**Selecting from crystals that contain tungsten by transverse speed of sound**

The transverse speed of sound is to be 2.448 km/s, within 0.080 km/s, for one of 11 crystals that contain tungsten. Candidates are calculated singly with PBE, using GPAW. From earlier calculations, the volumes per atom of the candidates are as follows.

| candidate | structure | volume per atom (Å³) |
|---|---|---|
| TaNbW2 | P4/mmm | 17.0 |
| ReW | Cmmm | 15.6 |
| HfW | Cmmm | 18.5 |
| WMoSi2Ge2 | P4mm | 14.5 |
| WMo | Cmmm | 15.9 |
| NbW | CsCl type | 16.9 |
| TaW | Cmmm | 17.0 |
| WO3 | ReO3 type | 14.0 |
| ZrW2Mo | P2/m | 17.1 |
| RuWMo2 | Heusler | 15.5 |
| WMo | CsCl type | 15.9 |

Among crystals that contain tungsten, a larger volume per atom has mostly gone with a lower transverse speed of sound in earlier results, and we use this to choose.

The calculation for WMo (Cmmm), taken first, gives 3.022 km/s. Since the value exceeds the target, we choose a larger volume per atom: NbW (16.9 Å³), which gives 2.434 km/s. This crystal therefore meets the requirement, which ends the search.